# Selecting from crystals that contain zinc by volume per atom

Find which of 11 crystals that contain zinc has a volume per atom within 0.800 Å³ of 14.093 Å³. Each candidate is calculated in turn, using PET-MAD-S 1.6 in UPET.

The candidates are listed below with their mean atomic mass, which is known beforehand.

| candidate | structure | mean atomic mass (u) |
|---|---|---|
| Hf2ZnGeP4 | I-4 | 77.36 |
| ZnHgTeS | R3m | 106.41 |
| BaZnNF | P4/nmm | 58.93 |
| Zn2Pb4Te5Se | Pm | 139.71 |
| MgZn2As2P4 | P-42m | 47.65 |
| MgZn2C3N6 | C2/m | 22.93 |
| Ba3ZnP2S | P4/mmm | 81.63 |
| ZnAs | Pbca | 70.15 |
| Zn3Cd3SeS5 | Pmm2 | 64.39 |
| Zn2Cd3HgTe6 | P3m1 | 119.51 |
| RbZnF3 | cubic perovskite | 41.57 |

Earlier results suggest that, for crystals that contain zinc, a higher mean atomic mass usually comes with a larger volume per atom, so we choose accordingly. The first candidate is ZnAs. Its volume per atom comes out at 19.407 Å³. The result is too high, so a crystal with a lower mean atomic mass comes next: MgZn2As2P4, with a mean atomic mass of 47.65 u. It gives 20.602 Å³. Contrary to the rule of thumb, MgZn2As2P4 took the result further from the target. The mean atomic mass alone does not decide the matter, and we go on. Since the value exceeds the target, we choose a lower mean atomic mass: MgZn2C3N6 (22.93 u), which gives 10.656 Å³. A linear estimate from the last two results gives a mean atomic mass of roughly 31.47 u. The closest remaining candidate is RbZnF3, at 41.57 u, which gives 13.822 Å³. That is close enough to the target, so this crystal is the answer.